Among 11 crystals that contain boron, we look for one with a density of states near the Fermi level of 0.310 states/eV per atom, within 0.010 states/eV per atom, calculating each candidate separately with PBE+D3(BJ) in GPAW. For each candidate, the mean nearest-neighbour distance is already available from earlier calculations.

```json
[
  {"candidate": "AuBSe2 (P3m1)", "mean nearest-neighbour distance (Å)": 2.27},
  {"candidate": "BP (Fmm2)", "mean nearest-neighbour distance (Å)": 1.85},
  {"candidate": "B2TeS2 (P-3m1)", "mean nearest-neighbour distance (Å)": 2.05},
  {"candidate": "AlBP2 (P-3m1)", "mean nearest-neighbour distance (Å)": 2.09},
  {"candidate": "AlBAs2 (P-3m1)", "mean nearest-neighbour distance (Å)": 2.17},
  {"candidate": "Ba3B (P6_3/mcm)", "mean nearest-neighbour distance (Å)": 2.95},
  {"candidate": "ScB3N4 (Pmm2)", "mean nearest-neighbour distance (Å)": 1.50},
  {"candidate": "LiHgB2C2 (P-3m1)", "mean nearest-neighbour distance (Å)": 1.91},
  {"candidate": "AlBAs2 (P-6m2)", "mean nearest-neighbour distance (Å)": 2.19},
  {"candidate": "FeB3N4 (P-6m2)", "mean nearest-neighbour distance (Å)": 1.55},
  {"candidate": "AlB3AsN3 (P3m1)", "mean nearest-neighbour distance (Å)": 1.70}
]
```

For crystals that contain boron, earlier results suggest that the mean nearest-neighbour distance and the density of states near the Fermi level tend to rise together. Candidates with a larger mean nearest-neighbour distance are therefore expected to have a higher density of states near the Fermi level.

First in line is Ba3B, with a calculated value of 1.434 states/eV per atom.

This is too high, so a crystal with a smaller mean nearest-neighbour distance is tried next: BP, whose mean nearest-neighbour distance is 1.85 Å. It gives 0.036 states/eV per atom.

The value falls short of the target, so the next choice is AlBAs2 (P-3m1), whose mean nearest-neighbour distance is larger at 2.17 Å. Its result is 0.339 states/eV per atom.

The result lies above the target. The next candidate therefore has a smaller mean nearest-neighbour distance: AlBP2, at 2.09 Å, which gives 0.316 states/eV per atom.

That matches the target of 0.310 states/eV per atom, so this is the crystal that was sought.